Among 11 crystals that contain magnesium, we search for one with a density of 2.9 g/cm³ within 0.1 g/cm³. Candidates are computed one by one using PBE in CP2K. For every candidate, mean atomic mass is known in advance:

```
candidate           mean atomic mass (u)
Mg4TiN4 (P-43m)                    22.35
SrMgS2 (R-3m)                      44.01
MgHg4S5 (I-4m2)                    98.70
MgH4BrClO2 (Cm)                    19.52
RbMgScN2 (P-4m2)                   36.55
Mg2Cu4SiSn (P-3m1)                 56.20
MgGeTeSe (P4/mmm)                  75.88
MgCu2Si (P6_3/mmc)                 44.87
Mg4TeSeS2 (Cmmm)                   45.99
Mg2TiGeO6 (R3)                     26.51
MgTiIn2N4 (P-6m2)                  44.73
```

Among crystals that contain magnesium, a higher mean atomic mass has mostly gone with a higher density in earlier results. The choice of candidates follows this trend. First in line is MgHg4S5, with a density of 6.2 g/cm³. A lower mean atomic mass is needed, and MgTiIn2N4 (44.73 u) is calculated next, returning 5.4 g/cm³. Next is MgH4BrClO2, whose mean atomic mass of 19.52 u is lower. Its result is 2.2 g/cm³. Next comes Mg2TiGeO6, whose mean atomic mass of 26.51 u is closest to the linear estimate of 25.03 u. Its result is 4.2 g/cm³. A straight line through the last two results puts the target at a mean atomic mass of about 21.97 u. Closest among those left is Mg4TiN4 (22.35 u), which gives 2.9 g/cm³. The result matches the target of 2.9 g/cm³, so this crystal is the one sought.